Here the question is which of 11 crystals of space group Cc gives a band gap of 2.565 eV. A deviation of 0.100 eV is allowed. The band gap is calculated candidate by candidate, using LDA in Quantum ESPRESSO. Before these calculations, the structures were relaxed. The method for that step was PBEsol. Each candidate comes with a known mean atomic mass. The values are listed here.

```
candidate  mean atomic mass (u)
Al2InN3                    35.1
Ge2SiN4                    32.8
SiO2                       20.0
SiGeSnN4                   39.4
LiNbSO2                    32.8
Au2GeS3                    93.8
Ag2GeTe3                  111.9
Hf2SiN4                    63.0
Ag2PbTe3                  134.3
MgZn3O4                    35.6
AlIn2P3                    58.3
```

Earlier results for crystals of space group Cc show a trend. Those with a higher mean atomic mass mostly have a smaller band gap. This guides the choice.

1. The first calculation is for SiGeSnN4. It gives a band gap of 1.602 eV.
2. Too low. The next candidate needs a lower mean atomic mass. That is SiO2, at 20.0 u. Its result is 5.427 eV.
3. A straight line through the last two results puts the target at a mean atomic mass of about 34.5 u. Among the crystals left, Al2InN3 comes nearest, at 35.1 u. It gives 2.050 eV.
4. The result is below the target. A crystal with a lower mean atomic mass is needed. Ge2SiN4 has a mean atomic mass of 32.8 u, and it gives 2.634 eV.

The search ends here. This crystal is the one sought.